We search for the strain along [1-100] under uniaxial stress that sets the uniaxial stress of Ru4Si3Ge (R3) to -5.2 GPa within 0.7 GPa. Each run uses PBEsol in VASP. Calculations are available only at -2.4, -1.2, +1.2 and +2.4 %.

The first run, at +2.4 %, gives 6.2 GPa. The result to date is too high. The next step follows from the fact that more stretching needs more tensile stress. Setting -1.2 % gives -3.5 GPa. The previous step helped but did not reach the target. We extend to -2.4 %, which gives -7.2 GPa. No available setting meets the target. The neighbouring settings -2.4 % and -1.2 % bracket -5.2 GPa, but both miss the tolerance. -1.2 % comes closest and gives -3.5 GPa. A straight line between the two results crosses the target near -1.8 %.